### Screening crystals of space group Amm2 that contain silicon by density of states near the Fermi level

Among 9 crystals of space group Amm2 that contain silicon, one with a density of states near the Fermi level of 0.605 states/eV per atom is sought, within 0.020 states/eV per atom. The density of states near the Fermi level comes from SCAN runs in VASP, one candidate after the other. The structures used here are r2SCAN relaxations.

Each candidate's mean atomic mass, known beforehand, is given below.

| candidate | mean atomic mass (u) |
|---|---|
| ZrTiTa2Si2 | 93 |
| Ti3Ta3Si4 | 80 |
| Ti3W3Si4 | 81 |
| Ti2TaPd3Si3 | 76 |
| Si3Ge2PbC2 | 58 |
| Ti3Mo3Si4 | 54 |
| Si3Ge2SnC2 | 47 |
| Y2Re4SiGeC2 | 105 |
| Ti3Nb3Si4 | 53 |

For crystals of space group Amm2 that contain silicon, earlier results link a higher mean atomic mass to a higher density of states near the Fermi level in most cases, which helps pick the next candidate.

1. The first candidate is Si3Ge2SnC2, with a density of states near the Fermi level of 0.207 states/eV per atom.
2. The result falls short of the target, so a crystal with a higher mean atomic mass follows. Ti3W3Si4, with 81 u, gives 0.594 states/eV per atom.

A match. Search finished after two runs.